## Finding the thickness of a film with (001) faces that gives WMo (P2_1/m) a target mean nearest-neighbour distance

Calculations with PBEsol in VASP are used to find at which thickness of a film with (001) faces the mean nearest-neighbour distance of WMo (P2_1/m) comes to 2.581 Å, within 0.008 Å. Calculations can be done at 5.1, 10.3, 15.4 and 20.5 Å only.

A first calculation at 20.5 Å yields 2.649 Å. The first run used a setting at one end of the range. Its result was too high. Only settings on one side remain, so the next run uses 15.4 Å. It gives 2.627 Å. The direction was right, the step too short. We continue to 10.3 Å and get 2.585 Å. This is within the tolerance, so the search ends.